Finding the pressure that gives W3Mo5N8 (P-3m1) a chosen volume per atom

Using r2SCAN in VASP, we look for the pressure that brings the volume per atom of W3Mo5N8 (P-3m1) to 10.10 Å³, within 0.01 Å³. Any answer must be taken from the settings that can actually be run, which are 0, 3, 6 and 12 GPa.

The first run, at 6 GPa, gives 9.94 Å³. The current value is too low. It is known that pressure lowers the volume per atom, so 3 GPa is the sensible next step. The run at 3 GPa gives 10.02 Å³. A linear estimate from the last two runs gives about 0.0 GPa. The nearest setting we can use is 0 GPa, and it yields 10.10 Å³. That is within the tolerance, and the search is complete.